The target is a formation energy of -0.65 eV/atom, within 0.09 eV/atom. There are 14 crystals of three elements to choose from. Candidates are calculated one by one, using LDA in VASP 6.6.1.

The table lists the mean atomic mass of each candidate. These values are already known.

```
candidate        mean atomic mass (u)
CaMgSe2 (C2/m)                   55.6
AsPI6 (R3)                      108.4
AlGa3Sb4 (Cm)                    90.4
AgAuSn8 (C222)                  125.5
Mn3GaN (Pm-3m)                   49.7
MnSnO4 (Cmmm)                    39.6
VWO5 (I4mm)                      45.0
CrMoN2 (P3m1)                    44.0
Y2SeO2 (I4/mmm)                  57.8
ZrHfC (Pmn2_1)                   93.9
GaInS3 (R3c)                     56.1
TaNbMo2 (Pmmm)                  116.4
ScIrSb (P-62m)                  119.6
FeRuTe4 (P2/m)                  111.2
```

Earlier results for crystals of three elements show a trend. Those with a higher mean atomic mass mostly have a higher formation energy. This guides the choice. FeRuTe4 is calculated first. The result is -0.33 eV/atom. This lies above the target. A lower mean atomic mass should help. ZrHfC is taken next, with a mean atomic mass of 93.9 u. The result is -0.65 eV/atom. This crystal meets the target of -0.65 eV/atom. The search is complete.